Matching a desired phonon-limited resistivity at 300 K within a set of crystals with the fluorite structure

To find a crystal among 9 crystals with the fluorite structure whose phonon-limited resistivity at 300 K is 14.3 μΩ cm, within 0.2 μΩ cm, we run r2SCAN calculations in the unnamed plane-wave code for one candidate at a time.

Earlier calculations provide the Drude plasma energy of each candidate, and we list these values here.

| candidate | Drude plasma energy (eV) |
|---|---|
| CoSi2 | 6.546 |
| LaH2 | 3.966 |
| LuH2 | 5.266 |
| VH2 | 5.147 |
| ScH2 | 4.850 |
| NbH2 | 6.065 |
| ZnIn2 | 8.604 |
| PtSn2 | 5.894 |
| NiSi2 | 5.389 |

Earlier results help here. Among crystals with the fluorite structure, those whose Drude plasma energy is higher mostly have a phonon-limited resistivity at 300 K that is lower, and this guides the choice.

1. The search opens with ZnIn2, whose phonon-limited resistivity at 300 K is 8.4 μΩ cm.
2. The result is too low. Following the rule of thumb, we pick CoSi2, which has a lower Drude plasma energy of 6.546 eV, and obtain 8.9 μΩ cm.
3. Being below the target, this points to a lower Drude plasma energy, so we try VH2 at 5.147 eV. It yields 14.3 μΩ cm.

That settles the search: this crystal is the one that was looked for.